Calculations with Stillinger-Weber, performed in LAMMPS, are used to determine the biaxial strain in the (10-10) plane at which the mean nearest-neighbour distance of CdS (wurtzite) equals 2.5315 Å to within 0.0010 Å. Calculations are available only at the following settings: -2, -1, 0, +1 and +2 %.

The initial setting is 0 %. This gives 2.5266 Å.

So far the value is too low. It is known that stretching a crystal usually moves its atoms apart. The search therefore moves to +1 %, and the result is 2.5292 Å.

A straight line through the last two results reaches the target at about +1.9 %. The nearest available setting, +2 %, gives 2.5318 Å.

The target of 2.5315 Å is thereby met within the tolerance, and the search stops here.

The table that follows lists each of the runs described above, ordered as they were performed.

```
strain (%),mean nearest-neighbour distance (Å)
0,2.5266
1,2.5292
2,2.5318
```